Finding the biaxial strain in the (0001) plane at which MgZnO2 (P3m1) reaches a set volume per atom

This search looks for the biaxial strain in the (0001) plane that gives MgZnO2 (P3m1) a volume per atom of 12.007 Å³, within 0.020 Å³. All runs use WC in GPAW 26.7.0. The choice is limited to -2, -1, 0, +1 and +2 %. Runs at other settings are not possible.

At 0 %, the first calculation gives 11.849 Å³. The result is too low. From physics, stretching a crystal usually gives it more volume. That points to +2 % as the next setting. +2 % gives 12.002 Å³. The value is within the tolerance. The target was 12.007 Å³. Runs made: two runs.